Among 9 crystals of two elements, a crystal with an effective hole mass of 0.903 mₑ within 0.050 mₑ is sought. The effective hole mass is obtained for one candidate after another from GLLB-SC calculations in GPAW. The crystal structures used here had previously been relaxed with r2SCAN.

The table below lists the minimum direct gap of each candidate, as known from earlier calculations.

\begin{tabular}{lrr}
\hline
candidate & structure & minimum direct gap (eV) \\
\hline
SiS2 & P6\_222 & 3.63 \\
Na3Sb & P6\_3/mmc & 1.88 \\
BaS & rock salt & 4.63 \\
BN & zinc blende & 11.34 \\
Ga3Os & P4\_2/mnm & 1.41 \\
NaBr & rock salt & 7.88 \\
NaI & rock salt & 6.71 \\
NaCl & rock salt & 9.54 \\
RbBr & rock salt & 8.43 \\
\hline
\end{tabular}

For crystals of two elements, earlier results indicate that the effective hole mass is mostly larger where the minimum direct gap is larger. This trend is used to select the next candidate.

1. A first calculation, for NaCl, gives 1.578 mₑ.
2. Since the result exceeds the target, the next candidate should have a smaller minimum direct gap. This is BaS (4.63 eV), which gives 0.693 mₑ.
3. Drawing a straight line through the two most recent results gives a minimum direct gap of roughly 5.80 eV. Among those left, NaI (6.71 eV) is nearest and yields 0.893 mₑ.

The crystal sought has thus been found after three runs.